The question is at which share of As replaced by P the lattice parameter a of AlGaSbAs (P3m1) reaches 4.155 Å, within 0.004 Å. It is answered by calculations with PBE+D3(BJ) in GPAW. At settings other than 0, 33.3, 66.7 and 100 %, no runs could be done.

A first run is made at 100 %. It gives 4.075 Å. The value from the first run is too low, and that run used the extreme setting. Accordingly, the search continues on the one remaining side with 33.3 %, which gives 4.130 Å. A linear estimate from the last two results places the target near 3 %. The run is made at 0 %, the closest available setting, and yields 4.158 Å. The result therefore agrees with the target of 4.155 Å within the tolerance, and no further run is needed.